The aim here is to find the biaxial strain in the (001) plane at which Zr6AlSb (C2/m) has an in-plane stress of 1.6 GPa, within 0.2 GPa, using SevenNet-l3i5 calculations in SevenNet 0.13.0. Runs are possible at -2, -1, +1 and +2 % and at no other setting.

At +1 %, the initial run yields 0.8 GPa. Because more stretching needs more tensile stress and the current value is too low, the workflow selects +2 % as the next setting. It returns 1.5 GPa. This lies within the tolerance, so the search ends.